### Looking for the strain along [001] under uniaxial stress that gives BaLiGaP2 (I-4m2) the wanted volume per atom

Goal for BaLiGaP2 (I-4m2): find the strain along [001] under uniaxial stress at which its volume per atom reaches 20.87 Å³, within 0.02 Å³. We calculate this with PBEsol in VASP 6.6.1. The available settings are limited to -2, -1, 0, +1 and +2 %, and the answer must be sought among these.

Run 1 at 0 % gives 20.63 Å³.
The value so far is too low. Since stretching a crystal usually gives it more volume, the next run uses +2 %, which gives 20.86 Å³.
Close enough to 20.87 Å³, so we're done.